This section searches 14 crystals of space group P6_3 for one with a band gap of 1.8 eV. A deviation of 0.2 eV is allowed. Each candidate is calculated separately with PBEsol in GPAW 26.7.0.

The table below shows the known mean atomic mass of each candidate.

| candidate | mean atomic mass (u) |
|---|---|
| SbCl3 | 57.03 |
| SbI3 | 125.62 |
| SnSiO4 | 35.13 |
| YH3O3 | 19.99 |
| Y3GaCdS7 | 56.11 |
| RbNaBeF4 | 27.64 |
| CsNaBeF4 | 34.41 |
| SiCO4 | 17.35 |
| LuH3O3 | 32.28 |
| SiGeO4 | 27.45 |
| TiGeO4 | 30.75 |
| KNaBeF4 | 21.01 |
| La3AgSiS7 | 64.76 |
| NaBeAgF4 | 30.84 |

Earlier results for crystals of space group P6_3 show a trend. Those with a higher mean atomic mass mostly have a smaller band gap. We use this to guide the choice.

For the first run, I chose LuH3O3. Its calculated band gap is 3.8 eV. This result is too high. So the next candidate should have a higher mean atomic mass. I chose La3AgSiS7, with a mean atomic mass of 64.76 u. It gives 1.8 eV. The target of 1.8 eV is met within the tolerance. The search over crystals took two runs.